At which biaxial strain in the (001) plane does the density of Ti3TaSi3Ge (Pmm2) reach 6.55 g/cm³, within 0.01 g/cm³? This is answered with MACE-MPA-0 calculations in MACE 0.3.16. Possible runs are restricted to the settings -2.4, -1.2, 0, +1.2 and +2.4 %.

The first run, at -2.4 %, gives 6.70 g/cm³.

The value so far is too high. Since stretching a crystal usually lowers its density, the next setting should lie on the side that corrects this, so the next run uses 0 %. It gives 6.55 g/cm³.

That is close enough to the target 6.55 g/cm³, and the search ends after two runs.